Selection by band gap among crystals of two elements

Among 13 crystals of two elements, one with a band gap of 9.0 eV, within 0.3 eV, is sought. The band gap is calculated for one candidate at a time at the GLLB-SC level with GPAW. The crystal structures had been relaxed beforehand with PBE.

The table below lists the previously known mean atomic mass of each candidate.

```
candidate    structure  mean atomic mass (u)
Ga2O3              R-3                  37.5
BeTe          wurtzite                  68.3
OsSi             P2_13                 109.2
Si7Ge9            P3m1                  53.1
Al2O3             R-3c                  20.4
Al2S3             C2/m                  30.0
SnF2          fluorite                  52.2
SiGe          wurtzite                  50.4
CdF2          fluorite                  50.1
SrI2              Pnma                 113.8
AgI        zinc blende                 117.4
SnO2          P4_2/mnm                  50.2
ScF3              R-3c                  25.5
```

Earlier results for crystals of two elements show that a higher mean atomic mass mostly goes with a smaller band gap, and this trend is used to guide the choice of candidates.

The search begins with SnF2, for which a band gap of 5.5 eV is calculated. As the result is too low, Al2O3 is calculated next, its mean atomic mass of 20.4 u being lower. It yields 9.2 eV. This result is within the tolerance, so this crystal was identified as the one sought.